**Finding the strain along a shortest lattice vector under uniaxial stress for a target ionisation energy in ZrHfSn4S12 (single layer)**

This run series determines the strain along a shortest lattice vector under uniaxial stress at which the ionisation energy of ZrHfSn4S12 (single layer) reaches 7.707 eV, within 0.010 eV. Each run is a PBE0@PBE calculation in GPAW. The structures used here come from a prior relaxation with PBE. Only the settings 0, +1, +2 and +4 % are available for runs.

Run one uses 0 %. It yields 7.638 eV.

The first run used the setting at one end of the range, and its value is too low. Only settings on one side of it remain. The next run uses +1 %. It gives 7.706 eV.

The result matches the target of 7.707 eV within the tolerance. No further runs are needed.